At which biaxial strain in the (100) plane does the volume per atom of In5As4P (Imm2) reach 27.489 Å³, within 0.040 Å³? PBEsol calculations in GPAW 26.7.0 answer this. Calculations are available only at the following settings: 0, +0.75, +1.5 and +2.25 %.

Starting at +0.75 %, the value comes out as 27.748 Å³. Because stretching a crystal usually gives it more volume and the value so far is too high, 0 % is the setting to try next. It gives 27.480 Å³. The result meets the target of 27.489 Å³ within the tolerance, so no further run is needed. The search took two runs. Exactly 27.489 Å³ would follow at about +0.025 %, by interpolation between the runs.